We look for the biaxial strain in the (001) plane that gives ZrGeO4 (I4_1/a) a volume per atom of 10.564 Å³, to within 0.020 Å³. Each run is an HSE06 calculation in the unnamed plane-wave code. Each run must use one of the listed settings. These are -1.5, -0.75, 0, +0.75 and +1.5 %.

The first run, at 0 %, gives 10.394 Å³. We know that stretching a crystal usually gives it more volume. The current value is too low. This points to +0.75 % as the next setting. The result is 10.483 Å³. Draw a straight line through the last two results. It hits the target at about +1.43 %. We run the nearest setting, +1.5 %, and get 10.573 Å³. Close enough. The target of 10.564 Å³ is reached, and the search ends after three runs.